This search covers 10 single layers. The target is an ionisation energy of 8.0 eV, within 0.1 eV, calculated with LDA in Quantum ESPRESSO for one candidate at a time. Before these calculations, the structures were relaxed with PBE+D3(BJ), which is not the method used here.

Values of band gap from prior calculations are available for all candidates:

| candidate | band gap (eV) |
|---|---|
| As2Se3 | 0.70 |
| Al2SeS | 1.99 |
| Hf3TeSe5 | 0.27 |
| SnSe2 | 0.63 |
| GaSe | 1.86 |
| GaS | 2.37 |
| MoSe2 | 1.56 |
| WSe2 | 1.62 |
| GaTe | 1.40 |
| AlClO | 5.67 |

The choice is guided by earlier results for single layers: in these, a larger band gap mostly accompanies a higher ionisation energy.

First, GaSe is calculated, giving 6.1 eV.

This is too low, so a crystal with a larger band gap is taken next: AlClO, whose band gap is 5.67 eV. It gives 8.0 eV.

The crystal therefore meets the requirement, and the search stops after two runs.